The search covers 11 crystals of space group Cm and looks for a transverse speed of sound of 2.73 km/s, allowing 0.10 km/s. Candidates are calculated singly with PET-OMAD-S, using UPET 0.3.1.

The table below lists the volume per atom of each candidate, as known from earlier calculations.

<table>
<tr><th>candidate</th><th>volume per atom (Å³)</th></tr>
<tr><td>SiGe11</td><td>22.516</td></tr>
<tr><td>WMoAs2P2</td><td>15.616</td></tr>
<tr><td>Si9SnC2</td><td>16.661</td></tr>
<tr><td>KNa3Ag8S6</td><td>20.244</td></tr>
<tr><td>Si7Ge3C4</td><td>14.018</td></tr>
<tr><td>Sc3Al2GaN6</td><td>12.421</td></tr>
<tr><td>MgCdSeS</td><td>25.330</td></tr>
<tr><td>Hf2Ti3VN6</td><td>9.962</td></tr>
<tr><td>B4PN3</td><td>7.268</td></tr>
<tr><td>YSc3AlN5</td><td>11.287</td></tr>
<tr><td>Zr3Nb3CN5</td><td>11.178</td></tr>
</table>

Since, among crystals of space group Cm, the transverse speed of sound has mostly been lower where the volume per atom is larger, the workflow takes this into account when choosing the next candidate. Starting the search, WMoAs2P2 is calculated first and gives 3.41 km/s. With the last result too high, Si9SnC2 is chosen next for its larger volume per atom of 16.661 Å³. Its calculation gives 2.72 km/s. This crystal satisfies the target within the tolerance, which ends the search after two runs.